I searched 10 gold-doped crystals that contain nickel for a change in volume per atom of 2.2 % within 0.1 %. The change in volume per atom of each candidate was computed individually with PBEsol in VASP 6.6.1. I list below the distance to the site's neighbours of the candidates, as known from earlier calculations.

\begin{tabular}{lrrr}
\hline
candidate & crystal structure & defect & mean distance to neighbours (Å) \\
\hline
Co3NiSi4 & R3 & Au-doped, cell of 32 atoms & 2.618 \\
Co5NiS8 & F-43m & Au-doped, cell of 56 atoms & 2.327 \\
NiPd2PtSi2 & P-4m2 & Au-doped, cell of 24 atoms & 2.675 \\
Co2NiS4 & spinel & Au-doped, cell of 28 atoms & 2.333 \\
NiSi3P4 & I-42m & Au-doped, cell of 32 atoms & 2.355 \\
NiCuSi & half-Heusler & Au-doped, cell of 24 atoms & 2.423 \\
Al4NiPtIrRu & Pmmm & Au-doped, cell of 32 atoms & 2.813 \\
CoNi & WC type & Au-doped, cell of 36 atoms & 2.532 \\
Ba6Ni5O15 & R32 & Au-doped, cell of 26 atoms & 2.007 \\
In2Ni & I4/mcm & Au-doped, cell of 24 atoms & 2.809 \\
\hline
\end{tabular}

Earlier results for gold-doped crystals that contain nickel show that those with a larger distance to the site's neighbours mostly have a smaller change in volume per atom, and I used this to guide the choice.

A first calculation for Au-doped Co2NiS4 gave 3.1 %.

To bring the value down, I chose Au-doped CoNi, whose distance to the site's neighbours is larger at 2.532 Å. Its result was 1.9 %.

I estimated the required distance to the site's neighbours at about 2.482 Å with a straight line through the last two points. Au-doped NiCuSi, at 2.423 Å, was the closest match left and gave 2.2 %.

This crystal is the one that was sought, and the search ended after three runs.